Problem: at which pressure does the lattice parameter c of Sb (R-3m) reach 11.1773 Å, within 0.0300 Å? We answer this with calculations using revTPSS in VASP 6.6.1. Only the settings 0, 1.5, 3 and 4.5 GPa are available for the calculations.

We begin at 4.5 GPa. The result is 10.6198 Å. Physics helps here: pressure usually shortens the lattice parameters. The current value is too low. So we move to 3 GPa. Its result is 10.7527 Å. The value moved toward the target without reaching it. So we go further, to 1.5 GPa. The result is 10.9207 Å. The linear estimate is -0.8 GPa. Of the available settings, 0 GPa is nearest. It yields 11.1614 Å. This lies within the tolerance, so we are done.

The next table summarizes the runs described so far. They are listed in the order in which they were carried out.

\begin{tabular}{lr}
\hline
pressure (GPa) & c (Å) \\
\hline
4.5 & 10.6198 \\
3 & 10.7527 \\
1.5 & 10.9207 \\
0 & 11.1614 \\
\hline
\end{tabular}